Which biaxial strain in the (110) plane gives WO3 (P4/nmm) a band gap of 1.078 eV? The tolerance is 0.005 eV. Runs with G0W0@PBE in VASP 6.6.1 settle this. Relaxation of the structures was done separately, with PBE. Only the settings -4.5, -3, -1.5 and 0 % are available for runs.

The search starts at -1.5 %. The value there is 1.117 eV. This is too high. One run does not show which way to go. A second run at -3 % gives 1.161 eV. The last two runs define a straight line. It meets the target at about -0.2 %. At 0 %, the nearest setting, the value is 1.081 eV. The result matches the target of 1.078 eV within the tolerance. The search stops after three runs.